We seek the biaxial strain in the (010) plane at which the density of Al2InN3 (Cm) reaches 4.714 g/cm³ within 0.010 g/cm³, using calculations with PBEsol in VASP 6.6.1. Calculations are available only at 0, +1, +2 and +3 %.

At 0 %, the first run yields 4.847 g/cm³.

As stretching a crystal usually lowers its density and the result so far is too high, the search moves to +2 %, giving 4.719 g/cm³.

This is within tolerance of the target, and the search ends.